# Screening crystals that contain titanium for a set value of minimum direct gap

We look for a crystal among 9 crystals that contain titanium with a minimum direct gap of 4.3 eV, to within 0.1 eV. Each run covers one candidate, with PW91 in GPAW 26.7.0. For each candidate, the formation energy from earlier calculations is listed below.

| candidate | formation energy (eV/atom) |
|---|---|
| HfTiPb2O6 (Amm2) | −2.4397 |
| TiSiO4 (Cmmm) | −2.7727 |
| HfTiGe2O6 (Amm2) | −2.3110 |
| SrTiAl2O6 (R32) | −2.8258 |
| TiO2 (fluorite) | −2.7924 |
| TiSiO4 (F-43m) | −2.9023 |
| TiSiO4 (I-4) | −2.9022 |
| TiTl2As2S6 (P-3) | −0.5605 |
| HfTiSn2O6 (Amm2) | −2.4012 |

Earlier results for crystals that contain titanium show that those with a higher formation energy mostly have a smaller minimum direct gap. This guides the choice.

Run 1, HfTiSn2O6: 2.1 eV. Too low. We move to a lower formation energy and take TiSiO4 (F-43m) (−2.9023 eV/atom), which gives 4.2 eV. This is the crystal that was looked for, and the search ends.